## Identifying, among crystals of four elements, a crystal with a specified effective hole mass

The search covers 15 crystals of four elements, of which one with an effective hole mass of 0.735 mₑ, to within 0.080 mₑ, is required. Each candidate is calculated individually with TASK in GPAW 26.7.0. The crystal structures had been relaxed beforehand with PBEsol. The band gap of each candidate is known from earlier calculations and is listed below.

| candidate | structure | band gap (eV) |
|---|---|---|
| KLiHgTe2 | I-4m2 | 1.5 |
| In3CuP2Te2 | P-4m2 | 0.8 |
| Cd2Hg2SeS3 | P3m1 | 0.9 |
| Be2GaCuS4 | I-42m | 2.8 |
| Ga2AgAuS4 | P222_1 | 1.5 |
| MgSiSbN | P3m1 | 1.2 |
| ZrHfSn2O6 | R3m | 4.1 |
| SrCdAsBr | Pmm2 | 0.8 |
| HfSi2SnO8 | Pmmm | 3.5 |
| ZrTiSn2O6 | I4mm | 2.2 |
| Sc2AsPO8 | I-4m2 | 5.5 |
| Cd2HgSeS2 | Imm2 | 1.5 |
| Mg2HgTe2Se | I-4m2 | 2.0 |
| MgZnSn2O6 | R3 | 3.6 |
| ZnCd2SeS2 | Imm2 | 2.6 |

The choice is guided by a trend in earlier results for crystals of four elements: those with a larger band gap mostly show a larger effective hole mass.

The search begins with ZnCd2SeS2, whose effective hole mass is calculated to be 0.403 mₑ.

The result lies below the target. A candidate with a larger band gap is therefore selected, namely HfSi2SnO8, at 3.5 eV, and its calculation yields 1.729 mₑ.

A linear estimate from the last two results suggests a band gap of roughly 2.8 eV. Among the candidates left, Be2GaCuS4 (2.8 eV) is nearest, and its calculation yields 0.714 mₑ.

This crystal is therefore the one sought, and the search ends.